Setting the strain along [11-20] under uniaxial stress to reach a chosen transverse strain in TaPb2BiO6 (R-3)

The aim is to find the strain along [11-20] under uniaxial stress that gives TaPb2BiO6 (R-3) a transverse strain of -0.7 %, to within 0.1 %. We run calculations with PBE in VASP 6.6.1 to find it. The runs are limited to -2, -1, +1 and +2 %.

The first run is at +1 %. It gives -0.4 %. The value so far is too high. We know that a crystal that is stretched in one direction usually shrinks across it. So the next run used +2 %. It gave -0.7 %. So the target of -0.7 % is met within the tolerance. It took two runs.